# Finding the pressure that gives Al2Ru (I4/mmm) the wanted minimum optical phonon frequency

This page tracks a search: what pressure brings the minimum optical phonon frequency of Al2Ru (I4/mmm) to 271 cm⁻¹, to within 3 cm⁻¹? The calculations use TPSS in VASP. Only 0, 5, 10, 15 and 20 GPa are available as settings for the runs.

At 0 GPa, the first calculation yields 257 cm⁻¹. Our first run sits at an extreme setting, and its value comes out too low. Only settings on one side remain, so we try 10 GPa next, which gives 286 cm⁻¹. A straight line through the last two points meets the target at roughly 4.8 GPa. At 5 GPa, the nearest setting, we get 272 cm⁻¹. With this result inside the tolerance, the search is complete.